## Screening of crystals that contain antimony for minimum direct gap

The objective is to find, among 10 crystals that contain antimony, a crystal whose minimum direct gap is 1.0 eV within 0.1 eV. Each candidate is calculated separately with WC in FLEUR. All crystal structures had been relaxed with PBEsol before the present calculations were made. The mean atomic mass of each candidate is already known and is listed below.

| candidate | mean atomic mass (u) |
|---|---|
| LuNiSb (half-Heusler) | 118.5 |
| AlGaInSb3 (Imm2) | 96.1 |
| BiSbO4 (C2/c) | 65.8 |
| NaMgSb (P4/nmm) | 56.4 |
| Li3Sb (P6_3/mmc) | 35.6 |
| Li2NbSbO6 (R-3) | 32.5 |
| PbSbAsO6 (P312) | 55.5 |
| AlGaSbP (Pmm2) | 62.4 |
| Al2GaSb3 (I-4m2) | 81.5 |
| CaMg2Sb2 (P-3m1) | 66.4 |

Earlier results for crystals that contain antimony show that those with a higher mean atomic mass mostly have a smaller minimum direct gap. This guides the choice of the next candidate.

1. For PbSbAsO6, the first candidate, the calculated minimum direct gap is 2.4 eV.
2. Since the result exceeds the target, the next candidate should have a higher mean atomic mass. This is AlGaInSb3 (96.1 u), which gives 0.2 eV.
3. Using a linear estimate from the last two results, the target corresponds to a mean atomic mass of about 81.3 u. Al2GaSb3 is closest with 81.5 u, and its calculation yields 0.7 eV.
4. A straight line through the last two results puts the target at a mean atomic mass of about 72.7 u. Of the remaining candidates, CaMg2Sb2 comes nearest (66.4 u), and it gives 1.4 eV.

The results to date indicate that the sought crystal would have its mean atomic mass in the range 66.4 u to 81.5 u. This follows from the rule that directed the search. Of the candidates still untried, none falls within this range. The best result obtained was 0.7 eV, for Al2GaSb3.